Finding the pressure that gives MoP (WC type) the wanted lattice parameter a

So, for MoP (WC type), we're looking for the pressure where the lattice parameter a comes out at 3.2355 Å, within 0.0040 Å. Each run is an r2SCAN calculation in the unnamed code. Before guessing, remember that the setting can only be 0, 4, 8 and 16 GPa, because those are the runs we are able to do.

We start at 4 GPa and get 3.2142 Å. So far the result is too low. We know that pressure usually shortens the lattice parameters. That points us to 0 GPa, which comes out at 3.2362 Å. So we are within the tolerance of the target and can stop here. If we interpolate between the runs, we'd hit exactly 3.2355 Å at roughly 0.13 GPa.